## Finding the strain along [001] under uniaxial stress that gives MgO (rock salt) a chosen band gap

At what strain along [001] under uniaxial stress does the band gap of MgO (rock salt) reach 5.728 eV, to within 0.010 eV? We answer this with calculations using r2SCAN in VASP 6.6.1. The set of available settings is limited to -2, -1, 0, +1 and +2 %.

A first run at -2 % yields 5.814 eV. At the extreme setting the value is too high. With no setting further out to try, the search has to continue on the opposite side, and -1 % is the next candidate. Its result is 5.772 eV. From a straight line through the two most recent points, the target lies near 0.0 %. At 0 %, the nearest available setting, the result is 5.729 eV. This is within the tolerance, so the search stops here.